Search for the biaxial strain in the (001) plane that brings the mean nearest-neighbour distance of ZrTiO4 (I-4m2) to 1.9665 Å, within 0.0006 Å. The values are calculated with PBEsol+D3(BJ)-ATM in the unnamed plane-wave code. The calculations can be done at -1, 0, +1 and +2 % and at no other setting.

A first calculation at 0 % yields 1.9707 Å.

Because stretching a crystal usually moves its atoms apart and the current value is too high, the next setting to try is -1 %. This yields 1.9667 Å.

This lies within the tolerance. The search ends.